Target density of TaNb6 (I4/mmm): determination of the required biaxial strain in the (001) plane

The biaxial strain in the (001) plane at which the density of TaNb6 (I4/mmm) reaches 9.693 g/cm³ within 0.009 g/cm³ is sought. It is determined by HSE06 calculations with the unnamed plane-wave code. The settings available for runs are limited to 0, +0.8, +1.6 and +2.4 %.

The calculation at 0 % yields 9.822 g/cm³.

It is known that stretching a crystal usually lowers its density. With the current value too high, +1.6 % was therefore chosen next, and 9.690 g/cm³ was obtained. Since the target is reached within the tolerance, the search is complete.